This section looks among 9 crystals of space group Pna2_1 for one whose band gap lies within 0.07 eV of 2.81 eV. Each candidate was calculated in turn with PBE in GPAW. The geometry of each crystal comes from a prior relaxation with PBEsol.

The candidates and their known mean atomic masses are as follows.

```
candidate  mean atomic mass (u)
NbAsO4                       39
ZnGeN2                       42
MgGeN2                       31
MgSiN2                       20
Zn2NCl                       45
MgSiAs2                      51
MgSiP2                       29
MgSiSb2                      74
ScGaN2                       36
```

Earlier results for crystals of space group Pna2_1 show that those with a higher mean atomic mass mostly have a smaller band gap, and I used this to guide the choice.

I began with MgSiN2, which gave 4.11 eV.

With the result too high, a higher mean atomic mass was called for, and NbAsO4 (39 u) came next, giving 2.82 eV.

This crystal is the one that was sought, and the search ended after two runs.